We searched among 12 crystals that contain aluminium for one with a Debye temperature of 464.44 K, within 10.00 K, calculating the Debye temperature with SevenNet-0 in SevenNet for one candidate at a time.

The following table gives, for each candidate, the volume per atom known from earlier calculations.

```
candidate        structure  volume per atom (Å³)
La2LuAlO6             C2/m                 12.95
AlGaW2S8                Cm                 20.07
Zr6Hf4VAlN12            C2                 11.64
Al2Cu         antifluorite                 15.99
AlIn2AsP2             P3m1                 25.38
LiMgAlF6             P-31c                 10.25
ScAlO3                Imma                  9.79
Al5AsP2N2              R3m                 16.63
Al2In3As5               Cm                 27.01
Al5Ni3Cu2             C2/m                 13.28
LaTiAl2O6            P-3m1                 11.56
AlGaInSb3             P3m1                 32.20
```

The choice of candidates was guided by earlier results for crystals that contain aluminium, in which a larger volume per atom mostly goes together with a lower Debye temperature.

The search started with Al5Ni3Cu2, whose Debye temperature comes out as 370.21 K. As the value lies below the target, the search continued with ScAlO3, which has a smaller volume per atom of 9.79 Å³ and gives 720.08 K. A straight line through the last two results puts the target at a volume per atom of about 12.34 Å³. Of those left, La2LuAlO6 comes nearest (12.95 Å³), and it gives 387.73 K. A straight line through the last two results puts the target at a volume per atom of about 12.22 Å³. Of the candidates left, Zr6Hf4VAlN12 comes nearest, with 11.64 Å³. It gives 469.98 K. Its value matches the target of 464.44 K within the tolerance, so this is the crystal that was sought.